# Locating the share of Hg replaced by Cd at which HgTe (zinc blende) attains a target Young's modulus

The aim is to find the share of Hg replaced by Cd at which the Young's modulus of HgTe (zinc blende) reaches 46 GPa, within 1 GPa. This is determined by a series of Stillinger-Weber calculations in LAMMPS 22 Jul 2025. Calculations are available only at the following settings: 0, 25, 50, 75 and 100 %.

The first run, at 100 %, gives 52 GPa. The first run lay at the limit of the available settings, and its value is too high. Of the settings left, 75 % is taken next. The result is 48 GPa.

The direction of the last step was correct, but its size was insufficient. At 25 %, further along, the result is 42 GPa. A straight line through the last two results reaches the target at about 58 %. The nearest available setting, 50 %, gives 45 GPa. This is within the tolerance around the target, and no further runs are needed. The search required four runs in total.